At what thickness of a film with (001) faces does ThPd (Pnma) reach a mean nearest-neighbour distance of 2.873 Å, within 0.004 Å? To find out, I run calculations with PBEsol in the unnamed plane-wave code. Runs are possible only at the following settings: 5.8, 8.7, 11.6 and 14.5 Å.

The first run, at 14.5 Å, gives 2.891 Å. The starting point was the extreme setting, and the value it produced was too high. Because no setting lies further out, the remaining candidates are all on one side. Running 8.7 Å gives 2.851 Å. The target lies between the results at 8.7 Å and 14.5 Å, so the next run is at 11.6 Å, between them. It gives 2.873 Å. This lies within the tolerance of the target, so the search ends here.